Looking through crystals that contain titanium for the right density of states near the Fermi level

Which of the 11 crystals that contain titanium has a density of states near the Fermi level of 0.85 states/eV per atom, give or take 0.03 states/eV per atom? I checked one candidate at a time with vdW-DF-C09 calculations in SIESTA 5.4.2.

For each candidate, the mean nearest-neighbour distance is known from previous calculations:

```
candidate	mean nearest-neighbour distance (Å)
HfTi3CN3 (Amm2)	2.1335
TiAlNi2 (Heusler)	2.5337
TiInNi2 (Heusler)	2.6213
TiRh (CsCl type)	2.6665
TiS (NiAs type)	2.4627
LaScTi2O6 (Cm)	2.0124
TiS2 (CdI2 type)	2.4143
Ti2FeTe3Se (Cm)	2.6060
Sr2TiTaO6 (P4/mmm)	2.1292
HfTi3N4 (Pm-3m)	2.1547
Ti4Cr2AlSn (R-3m)	2.6471
```

Earlier results for crystals that contain titanium show that those with a larger mean nearest-neighbour distance mostly have a higher density of states near the Fermi level as well, so I used that to guide the choice.

TiRh came first and gave 1.36 states/eV per atom.

Since the result was too high, I moved to a crystal with a smaller mean nearest-neighbour distance, TiS2 (2.4143 Å), and got 0.18 states/eV per atom.

Drawing a straight line through the last two points suggests a mean nearest-neighbour distance of roughly 2.5575 Å. The closest remaining candidate is TiAlNi2, at 2.5337 Å, which gave 0.85 states/eV per atom.

That puts it within the tolerance, so I stopped the search with this crystal.